**Tuning the density of SiGeSn (P3m1) by strain along [0001] under uniaxial stress**

To find the strain along [0001] under uniaxial stress that brings the density of SiGeSn (P3m1) to 4.57 g/cm³ (within 0.01 g/cm³), a series of optB88-vdW calculations was run in VASP. Runs are available only at -2.4, -1.2, 0, +1.2 and +2.4 %.

Run 1 was made at -2.4 % and gave 4.59 g/cm³. At this stage the value is too high. Given that stretching a crystal usually lowers its density, 0 % is the setting to try. It returns 4.53 g/cm³.

Drawing a straight line through the last two results puts the target near -1.6 %. At -1.2 %, the nearest setting available, the result is 4.56 g/cm³. This lies within tolerance of the target of 4.57 g/cm³, and the search ends after three runs.